Our goal is a change in volume per atom of 1.6 %, within 0.1 %, and the candidates are 8 tin-doped crystals. Each is calculated separately with BEEF-vdW using VASP 6.6.1.

Earlier calculations give the distance to the site's neighbours of each candidate, and these values are listed in the table below.

```json
[
  {"candidate": "Sc5Ge3", "crystal structure": "P6_3/mcm", "defect": "Sn-doped, cell of 32 atoms", "mean distance to neighbours (Å)": 3.0638},
  {"candidate": "HfNi2Si2", "crystal structure": "I4/mmm", "defect": "Sn-doped, cell of 25 atoms", "mean distance to neighbours (Å)": 2.4800},
  {"candidate": "LaGaO3", "crystal structure": "R-3c", "defect": "Sn-doped, cell of 40 atoms", "mean distance to neighbours (Å)": 2.1345},
  {"candidate": "Al3Cu2", "crystal structure": "P-3m1", "defect": "Sn-doped, cell of 30 atoms", "mean distance to neighbours (Å)": 2.6648},
  {"candidate": "GaBAsP", "crystal structure": "R3m", "defect": "Sn-doped, −1.2% biaxial strain in the (0001) plane, cell of 28 atoms", "mean distance to neighbours (Å)": 2.4905},
  {"candidate": "Al3Pt2", "crystal structure": "P-3m1", "defect": "Sn-doped, cell of 45 atoms", "mean distance to neighbours (Å)": 2.9217},
  {"candidate": "V3Ge", "crystal structure": "Pm-3n", "defect": "Sn-doped, cell of 32 atoms", "mean distance to neighbours (Å)": 2.7582},
  {"candidate": "Si4GeC2", "crystal structure": "R3m", "defect": "Sn-doped, cell of 42 atoms", "mean distance to neighbours (Å)": 2.4728}
]
```

The choice of candidates is guided by what earlier results show for tin-doped crystals, namely that those with a larger distance to the site's neighbours mostly have a smaller change in volume per atom.

For the first candidate, Sn-doped Al3Cu2, the change in volume per atom is found to be 2.9 %. Since the value lies above the target, we turn to a crystal with a larger distance to the site's neighbours, namely Sn-doped Sc5Ge3 with 3.0638 Å, and obtain 1.4 %. A linear estimate from the last two results places the target at a distance to the site's neighbours of roughly 3.0106 Å. Among those left, Sn-doped Al3Pt2, with 2.9217 Å, is nearest, and its result is 1.2 %. Sn-doped Al3Pt2 brings the value further from the target, contrary to the guide. The distance to the site's neighbours is therefore not all that counts, and the search continues. Since the value lies below the target, we turn to a crystal with a smaller distance to the site's neighbours, namely Sn-doped V3Ge with 2.7582 Å, and obtain 1.7 %. Because this result meets the target of 1.6 % within the tolerance, this crystal is the one the search was after.